Goal: find the strain along [010] under uniaxial stress at which the volume per atom of LaInO3 (Pnma) reaches 14.489 Å³, within 0.008 Å³. Calculations with PBE in VASP answer this. Calculations are available at -1.5, -0.75, 0, +0.75 and +1.5 % and at no other settings.

At 0 % the result is 14.473 Å³.

Next run: +0.75 %, chosen because the value is too low and stretching a crystal usually gives it more volume. It gives 14.515 Å³.

No setting meets the target of 14.489 Å³. The results of 0 % and +0.75 %, neighbouring settings, lie on either side of it, but neither is within the tolerance. Closest is 0 %, with 14.473 Å³. A straight line between the two results reaches 14.489 Å³ at about +0.29 %.